Which of 10 crystals that contain carbon has a density of 12.47 g/cm³, within 0.40 g/cm³, was determined by calculating the density of the candidates one by one with PBEsol in GPAW 26.7.0. The following table gives the known mean atomic mass for each candidate.

```
candidate          mean atomic mass (u)
SiGe2C (R3m)                       46.3
Ti3Al3C4 (P3m1)                    27.3
LaRe2SiC (Cmcm)                   110.3
GaMo2C (P6_3/mmc)                  68.4
InFe3C (Pm-3m)                     58.9
HfSi5C6 (P3m1)                     32.6
GeCO4 (I-4)                        24.8
Ge5Sn2C5 (Pm)                      55.1
Hf2Ta3C5 (R-3m)                    96.0
W5MoSi3C3 (P31m)                   94.6
```

Candidates were selected with the help of earlier results for crystals that contain carbon, which show that a higher mean atomic mass mostly coincides with a higher density. The first candidate was Hf2Ta3C5, for which a density of 13.91 g/cm³ was obtained. A crystal with a lower mean atomic mass was required, since the result was too high. For W5MoSi3C3, with 94.6 u, the calculation yielded 12.67 g/cm³. Agreement within the tolerance was thereby obtained, and the search among the crystals was ended after two runs.